# How the biaxial strain in the (010) plane sets the in-plane stress of TaW3Se8 (Pmm2)

Using VASP with r2SCAN+D3(BJ), we search for the biaxial strain in the (010) plane at which the in-plane stress of TaW3Se8 (Pmm2) comes to 3.5 GPa within 0.4 GPa. The calculations are limited to a fixed set of settings, namely -1.6, -0.8, +0.8 and +1.6 %.

A first calculation at -1.6 % yields -4.0 GPa. It is well established that more stretching needs more tensile stress. With the current value too low, the sensible next choice is -0.8 %, and it yields -1.9 GPa. A linear estimate from the last two results puts the target near +1.26 %. We therefore run at +1.6 %, the closest available setting, and obtain 3.5 GPa. With the result inside the tolerance around the target of 3.5 GPa, the search is complete.